Which of the 8 crystals of space group P-4m2 reaches a minimum direct gap of 2.9 eV, within 0.1 eV? To answer this, PBE+D4 calculations in CP2K are run for one candidate at a time. Each candidate's volume per atom, known from earlier calculations, appears in the following table.

| candidate | volume per atom (Å³) |
|---|---|
| GaAlN2 | 10.95 |
| CuAuBr2 | 23.24 |
| B2SbAs | 15.74 |
| Al2SbAs | 25.93 |
| Ga2SbP | 24.19 |
| CdHgS2 | 25.73 |
| CuAgBr2 | 23.61 |
| LiCuBr2 | 22.17 |

Earlier results for crystals of space group P-4m2 show that those with a larger volume per atom mostly have a smaller minimum direct gap, and this guides the choice.

Starting with LiCuBr2, the calculation gives 1.6 eV. With the result too low, B2SbAs is chosen for its smaller volume per atom of 15.74 Å³. It yields 0.9 eV. Against the rule of thumb, B2SbAs takes the result further from the target. The volume per atom alone does not decide, and the search goes on. Since the result is below the target, the next candidate has a smaller volume per atom. The choice is GaAlN2 (10.95 Å³), which gives 2.9 eV. With this result, the crystal sought has been found.